The task is to identify which of 11 crystals that contain oxygen has an elastic constant C13 within 4 GPa of 23 GPa, calculating the elastic constant C13 with SevenNet-l3i5 in SevenNet 0.13.0 for one candidate at a time.

Earlier calculations already provide the formation energy for each candidate. These values are:

| candidate | formation energy (eV/atom) |
|---|---|
| ScZn2InO5 (P6_3/mmc) | -2.0073 |
| Ba2HfPbO6 (P4/mmm) | -2.5319 |
| TiAlGa2O6 (R3) | -2.3254 |
| La2ScAlO6 (R-3) | -3.3995 |
| LiSmO2 (P6_3/mmc) | -2.7426 |
| LiBiO3 (R-3c) | -1.1839 |
| TiO2 (rutile) | -3.0173 |
| Ba6GaBiO2 (P4/mmm) | -1.3792 |
| BaSrTiSnO6 (I-4) | -2.6516 |
| Na2CuO2 (I4/mmm) | -1.0609 |
| LaAlPbO4 (I4mm) | -2.5615 |

For crystals that contain oxygen, earlier results indicate that the elastic constant C13 is mostly lower where the formation energy is higher. The choice of candidates follows this trend. We start with Ba2HfPbO6: 66 GPa. Too high. Next is ScZn2InO5, whose formation energy is higher at -2.0073 eV/atom. Result: 84 GPa. The result for ScZn2InO5 moved away from the target, against the rule of thumb, so the formation energy is not all that counts. The search continues. Since the value is above the target, the next candidate has a higher formation energy: Na2CuO2 at -1.0609 eV/atom, giving 23 GPa. This crystal meets the target of 23 GPa, and the search stops here.